Calculations with HSE06@PBE in GPAW were used to determine the biaxial strain in the (100) plane at which the minimum direct gap of Cs2SnICl5 (I4mm) reaches 2.755 eV, within 0.008 eV. The geometries were taken from an earlier relaxation with PBE. No settings other than -1.5, 0, +1.5 and +3 % were considered in the calculations.

At 0 %, the first run yields 2.649 eV.

This is too low, and the direction cannot be told from one run, so a second run is made at +1.5 %, giving 2.702 eV.

A linear estimate through the last two results gives about +3.0 %. The closest available setting, +3 %, is used next and yields 2.757 eV.

This value lies within the tolerance, so the search was concluded after three runs.